# Matching a set elastic constant C44 within a group of crystals that contain calcium

Among 11 crystals that contain calcium, one with an elastic constant C44 of 19.6 GPa (tolerance 3.0 GPa) is sought. Each candidate is calculated in turn with r2SCAN in the unnamed code. Formation energy for each candidate, from earlier calculations:

| candidate | formation energy (eV/atom) |
|---|---|
| CaHf2PbO6 (P4/mmm) | -3.099 |
| CaMgTi2P4 (P4/mmm) | -0.858 |
| Ca3MgC4N8 (R-3m) | -0.965 |
| Ca2LiReO6 (Fm-3m) | -2.474 |
| SrCaO2 (P4/mmm) | -3.045 |
| Ca2GaAgSe4 (I-42m) | -1.243 |
| BaCaHf2O6 (P4/mmm) | -3.561 |
| CaLa2MnO6 (R-3) | -3.181 |
| CaMgGe (half-Heusler) | -0.584 |
| CaTiO3 (cubic perovskite) | -3.385 |
| CaWO4 (I4_1/amd) | -2.821 |

Earlier results for crystals that contain calcium show that those with a higher formation energy mostly have a lower elastic constant C44. This guides the choice.

1. BaCaHf2O6 comes first and yields 71.2 GPa.
2. The result is too high. Ca2GaAgSe4, with the higher formation energy of -1.243 eV/atom, follows and gives 3.3 GPa.
3. Too low, hence Ca2LiReO6, with formation energy -2.474 eV/atom, which is lower. It gives 70.7 GPa.

The search closes without a find. Between -2.474 eV/atom and -1.243 eV/atom, where the results and the guiding rule put the formation energy of the wanted crystal, there is no untried candidate. Of all results, the one for Ca2GaAgSe4 came closest, at 3.3 GPa.